For HfO2 (P4_2/nmc), we look for the biaxial strain in the (001) plane that gives a volume per atom of 11.05 Å³ within 0.01 Å³, using PBEsol calculations in VASP. Runs are possible only at 0, +0.5, +1 and +1.5 %, and the search therefore stays within this set.

Starting at 0 %, we find 10.79 Å³. The current value is too low. Since stretching a crystal usually gives it more volume, the search moves to +1 %, which gives 10.96 Å³. The last two runs define a line that meets the target at roughly +1.53 %. We take the nearest setting, +1.5 %, and get 11.05 Å³. This lies within the tolerance, and the search ends after three runs.